The following runs, performed with PET-OMat-S in UPET 0.3.1, seek the share of As replaced by Sb that brings the lattice parameter a of Al5GaAs5P (Pm) to 6.98 Å, with a tolerance of 0.03 Å. Calculations are available only at the following settings: 0, 40, 60, 80 and 100 %.

The first run, at 100 %, gives 7.48 Å.

At the extreme setting used first, the value was too high. This leaves only the settings on one side to be tried. The run at 60 % gives 7.29 Å.

Although the last step brought the value closer to the target, it was insufficient, and a run at 0 %, further along, follows. It yields 6.98 Å.

With this result inside the tolerance, the search is complete after three runs.